## Finding the biaxial strain in the (001) plane that gives Al2NiRu (P4/mmm) a target density

We run VASP with PBEsol at several values of the biaxial strain in the (001) plane until the density of Al2NiRu (P4/mmm) lies within 0.03 g/cm³ of 7.19 g/cm³. Runs are possible only at -3, -1.5, 0, +1.5 and +3 %, and the search therefore stays within this set.

Starting at 0 %, we find 7.08 g/cm³. So far the value is too low. We know that stretching a crystal usually lowers its density. The next run therefore uses -3 % and returns 7.33 g/cm³. A straight line through the last two runs reaches the target at about -1.3 %. The nearest available setting is -1.5 %, and it gives 7.21 g/cm³. This lies within the tolerance, and the search ends after three runs.